Search over strain along [100] under uniaxial stress for RbYCr2O6 (P4/mmm): the volume per atom should come to 11.52 Å³ within 0.01 Å³. Calculations: MACE-MPA-0, MACE 0.3.16. The available settings are -3.6, -2.4, -1.2 and 0 %, and no runs can be made at other values.

First run at -1.2 %: 11.64 Å³.

Current value: too high. It is known that stretching a crystal usually gives it more volume. This points to -2.4 % as the next setting, and it gives 11.58 Å³.

Drawing a straight line through the last two results gives about -3.6 %. -3.6 % is the nearest setting and yields 11.53 Å³.

That lies close enough to the target of 11.52 Å³, and the search stops here after three runs.